Using MACE 0.3.16 at the MACE-MPA-0 level, we search for the pressure that brings the volume per atom of Bi5Sb3 (R3m) to 32.1 Å³ within 0.2 Å³. Within this study, simulations are restricted to 0, 1.5, 3 and 4.5 GPa.

At 1.5 GPa, the initial calculation yields 33.8 Å³. Because pressure lowers the volume per atom, a result that is too high points to 3 GPa as the next setting. This run gives 32.2 Å³. Since this matches the target of 32.1 Å³ within the tolerance, no further runs are needed.